Tuning the band gap of AlGa2In2As5 (Cm) by strain along [001] under uniaxial stress

For AlGa2In2As5 (Cm), the strain along [001] under uniaxial stress is sought at which the band gap equals 0.707 eV to within 0.006 eV. The runs use GLLB-SC in GPAW. All structures used here had first been relaxed with r2SCAN. Calculations can be done at 0, +0.5, +1 and +1.5 % and at no other setting.

The first run, at 0 %, gives 0.742 eV.

A value that is too high at the outermost setting leaves a single direction open. The search therefore continues with +1 % and obtains 0.668 eV.

By a linear estimate from the last two runs, the target lies at about +0.47 %. The next run is at +0.5 %, the nearest available setting, and gives 0.707 eV.

This is within the tolerance, and the search ends.